Among 15 crystals of space group R3, the search looks for a mean nearest-neighbour distance of 2.29 Å, allowing 0.02 Å. Each candidate is calculated separately with LDA in CP2K 2026.2. The mean atomic mass of every candidate is already known and is listed below.

| candidate | mean atomic mass (u) |
|---|---|
| Zn2SiGeSe6 | 70.53 |
| Sc2AlGaO6 | 28.26 |
| Si7Ge | 33.65 |
| Co3MoSi3Ge | 53.70 |
| CdBiO3 | 73.88 |
| YGa2InO6 | 43.92 |
| ZrSi5Ge2C4 | 35.41 |
| Cr2AlCuTe6 | 96.01 |
| Mg2SiGeSe6 | 62.32 |
| AlGa2InO6 | 37.72 |
| Sc3GaO6 | 30.06 |
| AlGa3O6 | 33.21 |
| Ge7Sn | 78.39 |
| TiCd2SnO6 | 48.74 |
| AlIn3O6 | 46.74 |

Among crystals of space group R3, a higher mean atomic mass has mostly gone with a larger mean nearest-neighbour distance in earlier results. The search uses this as a guide. The search starts with Ge7Sn, which gives 2.45 Å. The value is too high. The candidate Mg2SiGeSe6 has a lower mean atomic mass, 62.32 u, and its result is 2.49 Å. The result for Mg2SiGeSe6 runs against the expected trend. The mean atomic mass does not fully determine the outcome. Further candidates follow. Since the value is above the target, the search moves to a lower mean atomic mass. AlIn3O6, at 46.74 u, yields 1.98 Å. The last two results define a straight line that reaches the target at a mean atomic mass of about 56.21 u. The next candidate, Co3MoSi3Ge (53.70 u), gives 2.30 Å. This matches 2.29 Å within the tolerance. The search ends here.